# Finding the strain along [0001] under uniaxial stress at which TiSiC2 (R3m) reaches the wanted transverse strain

The question here is at which strain along [0001] under uniaxial stress the transverse strain of TiSiC2 (R3m) reaches −0.26 %, within 0.03 %. I answered it with PBEsol calculations in the unnamed code. I should say that runs are possible at -1.6, -0.8, +0.8 and +1.6 % and at nothing in between.

I started at +0.8 %, which gave −0.17 %. Up to now the value is too high. It is known that a crystal that is stretched in one direction usually shrinks across it. Following that, the search moves on to +1.6 %, where the result is −0.33 %. +0.8 % and +1.6 % are neighbouring settings, and the target of −0.26 % lies between their results, but neither comes within the tolerance. The closer of the two is +1.6 %, at −0.33 %. A straight line between the two results would reach −0.26 % at about +1.25 %.